### Adjustment of pressure to meet a band gap specification for Al3InN4 (P3m1)

The task is to locate the pressure at which Al3InN4 (P3m1) reaches a band gap of 1.493 eV, with a tolerance of 0.004 eV. Calculations were done with PBE+D4 in CP2K. The crystal structures had been relaxed with PBEsol before these calculations. Runs are available only at 0, 2, 4, 6 and 8 GPa.

Run 1 was made at 6 GPa and gave 1.512 eV.

Too high. With only one point the direction is unclear, so 4 GPa was tried next, giving 1.492 eV.

The result meets the target (1.493 eV) within tolerance. Search complete.

Between the runs, interpolation puts exactly 1.493 eV at about 4.10 GPa.